**A prescribed band gap for GaSb (zinc blende) and the pressure required to reach it**

The following question is considered: at which pressure is a band gap of 0.38 eV obtained for GaSb (zinc blende), within 0.01 eV? It is answered by calculations with LDA in CP2K. The settings open to calculation are restricted to 1, 2, 3 and 4 GPa.

At 1 GPa, the first run yields 0.26 eV. A value that is too low was obtained in the first run, which used the end point of the range of settings. The remaining settings all lie on one side of it, and 3 GPa is taken next. It gives 0.49 eV. If the last two runs are joined by a straight line, the target is reached at about 2.0 GPa. The nearest setting that can be used is 2 GPa, where the value is 0.38 eV. The tolerance is thereby met, and no further runs are needed.